Using Stillinger-Weber in LAMMPS 22 Jul 2025, we vary the biaxial strain in the (0001) plane for ZnS (wurtzite) until its volume per atom comes to 19.4 Å³, within 0.1 Å³. We can run the calculations at -2.4, -1.2, 0, +1.2 and +2.4 %, and at no other settings.

The first run, at 0 %, gives 19.7 Å³. Our value is too high. It is known that stretching a crystal usually gives it more volume. Following that, we try -1.2 % and obtain 19.6 Å³. From the last two runs, a linear estimate places the target at about -3.6 %. At -2.4 %, the nearest available setting, we obtain 19.4 Å³. This meets the target of 19.4 Å³ within the tolerance, so no further runs are needed. In total the search took three runs.